This section seeks, among 13 crystals that contain calcium, a crystal whose effective hole mass equals 0.23 mₑ to within 0.04 mₑ, with each candidate calculated in turn using SCAN as implemented in VASP 6.6.1. Previous calculations supply the minimum direct gap of all candidates considered here, which are listed in the following table.

```json
[
  {"candidate": "CaCl2 (rutile)", "minimum direct gap (eV)": 5.93},
  {"candidate": "CaCN2 (R-3m)", "minimum direct gap (eV)": 4.73},
  {"candidate": "Ca4Te3S (Pm-3m)", "minimum direct gap (eV)": 2.09},
  {"candidate": "Ca2GeO4 (I4/mmm)", "minimum direct gap (eV)": 4.30},
  {"candidate": "CaMgC4 (Cmmm)", "minimum direct gap (eV)": 2.97},
  {"candidate": "Ca3SbCl3 (Pm-3m)", "minimum direct gap (eV)": 2.15},
  {"candidate": "Ca3SeS2 (P-6m2)", "minimum direct gap (eV)": 3.00},
  {"candidate": "CaZrAl2O6 (R32)", "minimum direct gap (eV)": 4.25},
  {"candidate": "CaZrAl2O6 (P4/mmm)", "minimum direct gap (eV)": 2.85},
  {"candidate": "CsCaBr3 (cubic perovskite)", "minimum direct gap (eV)": 5.42},
  {"candidate": "CaTiAl2O6 (P4/mmm)", "minimum direct gap (eV)": 1.00},
  {"candidate": "Ca3SnSe4 (Pmmm)", "minimum direct gap (eV)": 1.57},
  {"candidate": "Ca2TaBiO6 (C2/m)", "minimum direct gap (eV)": 2.79}
]
```

Previous results for crystals that contain calcium suggest a common trend: where the minimum direct gap is larger, the effective hole mass is mostly larger as well, and the search draws on this.

For the first candidate, CsCaBr3, the result is 1.38 mₑ.

Because the value exceeds the target, Ca4Te3S is tried next, since its minimum direct gap of 2.09 eV is smaller. It returns 0.37 mₑ.

The last two results, joined by a straight line, point to a minimum direct gap of about 1.63 eV. The search therefore continues with Ca3SnSe4, whose minimum direct gap of 1.57 eV is the closest among those left, and obtains 0.25 mₑ.

It follows that this is the crystal being looked for, found after three runs.